## Which strain along [001] under uniaxial stress gives Sc2InN3 (I4/mmm) the wanted volume per atom

SevenNet-0 calculations in SevenNet 0.13.0 are used to find the strain along [001] under uniaxial stress that gives Sc2InN3 (I4/mmm) a volume per atom of 11.92 Å³. A result within 0.01 Å³ counts as a match. Calculations can be run at -2.25, -1.5, -0.75 and 0 % and at no other settings.

At 0 %, the first result is 11.96 Å³.
So far the result is too high. Since stretching a crystal usually gives it more volume, the search moves to -1.5 %. The value there is 11.89 Å³.
A straight line through the last two runs reaches the target at about -0.86 %. The nearest available setting is -0.75 %. It gives 11.92 Å³.
The result meets the target within the tolerance. No further runs are needed.